Biaxial strain in the (001) plane as a route to a target strain normal to the plane in WMoO6 (Amm2)

Task: find the biaxial strain in the (001) plane that gives WMoO6 (Amm2) a strain normal to the plane of 2.227 %, within 0.200 %. The answer comes from PBE calculations done in Quantum ESPRESSO 7.5. The available settings are -2, -1, +1 and +2 %, and no others can be run.

Starting at -1 %, the calculation gives 1.055 %. The current result is too low, and a crystal that is stretched in a plane usually gets thinner across it. The search therefore continues with -2 %, which gives 2.200 %. This is within the tolerance. The search is complete.